The task here is to find the strain along [010] under uniaxial stress at which Ti4CN3 (Cmmm) has a density of 5.44 g/cm³, allowing 0.01 g/cm³ either way. The calculations use PET-OMAD-S in UPET 0.3.1. The settings at which I am able to carry out runs are -1.6, -0.8, 0, +0.8 and +1.6 %.

I begin at -1.6 %, which gives 5.47 g/cm³. My result is too high at this point. Since stretching a crystal usually lowers its density, the next setting should be 0 %. It gives 5.41 g/cm³. The linear estimate from the last two runs puts the target at about -0.80 %. The nearest setting I can use is -0.8 %, and there I get 5.44 g/cm³. With this I have reached 5.44 g/cm³ within the tolerance, after three runs in all.

The following table gives all of these runs in the order in which I made them.

| strain (%) | density (g/cm³) |
|---|---|
| -1.6 | 5.47 |
| 0 | 5.41 |
| -0.8 | 5.44 |